### Finding the share of Te replaced by S that gives Sb4Te3Se3 (P2/m) its target lattice parameter a

At which share of Te replaced by S does the lattice parameter a of Sb4Te3Se3 (P2/m) come to 7.18 Å, within 0.02 Å? We answer this with PBE+D3(BJ) runs in VASP. The only settings we can calculate are 0, 33.3, 66.7 and 100 %.

We start at 66.7 % and get 6.96 Å.

Too low so far, and the direction is unclear from a single run. We add a run at 100 %: 6.84 Å.

A straight line through the last two runs reaches the target at about 6 %. The nearest available setting is 0 %, and it gives 7.18 Å.

Done after three runs: 0 % yields 7.18 Å, close enough to 7.18 Å.